The minimum optical phonon frequency of Zr (hcp) is to be brought to 50 cm⁻¹, within 1 cm⁻¹. The required biaxial strain in the (0001) plane is found by runs with PBEsol, done in GPAW 26.7.0. The runs are limited to -3.6, -2.4, -1.2 and 0 %.

A first run at 0 % gives 68 cm⁻¹. Too high a value was returned by the first run. That run had been made at an extreme setting. For this reason the remaining candidates all lie on one side, and -1.2 % is taken next. The result is 63 cm⁻¹.

The last two runs are joined by a straight line. It meets the target at about -4.3 %. At -3.6 %, the nearest setting, 50 cm⁻¹ is found. This lies within the tolerance of the target. The search is finished after three runs.

The table below lists each run from the text above. The order is that in which the runs were made.

| strain (%) | min. optical phonon at Γ (cm⁻¹) |
|---|---|
| 0 | 68 |
| -1.2 | 63 |
| -3.6 | 50 |